The question is at which share of In replaced by B the volume per atom of InAs (zinc blende) reaches 23.854 Å³, within 0.700 Å³. I answered it with PET-OMAD-S calculations in UPET 0.3.1. The settings available to me are 0, 25, 50, 75 and 100 %, and nothing in between.

I started at 50 %. That gives 20.088 Å³. The value is below the target. With a single run the direction is unclear, so I tried 0 %. That gives 28.272 Å³. Drawing a straight line through the last two points puts the target near 27 %. The nearest setting I can use is 25 %. It gives 23.860 Å³. This is close enough to 23.854 Å³. The search ends after three runs.

Below are all the runs I just described, in the order they were made.

| share replaced (%) | volume per atom (Å³) |
|---|---|
| 50 | 20.088 |
| 0 | 28.272 |
| 25 | 23.860 |